The aim was to find the share of Co replaced by Pt at which the maximum atomic spin moment of Co (fcc) reached 2.18 μB within 0.02 μB. This was determined from r2SCAN calculations in GPAW 26.7.0. The grid of settings comprised 0, 12.5, 50 and 87.5 % only.

The search began at 0 %, where the value was 1.94 μB.

Since the result from the extreme setting used first was too low, all remaining candidates lay on one side of it. The run with 50 % followed and yielded 2.17 μB.

The result met the target of 2.18 μB within the tolerance, so no further runs were made.